Search among crystals of space group P4/mmm that contain boron for a specified maximum zone-centre phonon frequency without LO shift

From a set of 9 crystals of space group P4/mmm that contain boron, a crystal with a maximum zone-centre phonon frequency without LO shift of 456.16 cm⁻¹ (tolerance 10.00 cm⁻¹) is sought. The calculations are carried out with PBEsol in the unnamed code, for one candidate at a time. Earlier calculations provide the bulk modulus for every candidate, as given in the following table.

| candidate | bulk modulus (GPa) |
|---|---|
| LaCd2Ru2B | 136 |
| HfTiB2 | 178 |
| ZrHfB2 | 175 |
| ZrTaB2 | 215 |
| ZrHfSiB | 143 |
| TiVB2 | 214 |
| TiTaB2 | 227 |
| ZrVB2 | 191 |
| HfVB2 | 199 |

Among crystals of space group P4/mmm that contain boron, earlier results indicate that a higher bulk modulus mostly goes with a higher maximum zone-centre phonon frequency without LO shift. The choice of candidates follows this trend.

1. The first candidate is HfTiB2, whose maximum zone-centre phonon frequency without LO shift comes out as 633.17 cm⁻¹.
2. With the value too high, LaCd2Ru2B is chosen next for its lower bulk modulus of 136 GPa. The calculation returns 451.74 cm⁻¹.

The deviation from the target is within the tolerance, which identifies this crystal as the one sought.